# Finding the share of Al replaced by Sc at which GaAlAs2 (P3m1) has the desired lattice parameter a

This search concerns GaAlAs2 (P3m1): which share of Al replaced by Sc brings its lattice parameter a to 4.109 Å, within 0.004 Å? Each run is a calculation with PBEsol in the unnamed code. Runs may be made at 0, 33.3, 66.7 and 100 %. No other settings are possible.

A first run is made at 66.7 %. It gives 4.099 Å.

The value is too low, but a single run does not indicate the direction. A second run at 100 % gives 4.109 Å.

This value meets the tolerance, and no further runs are needed.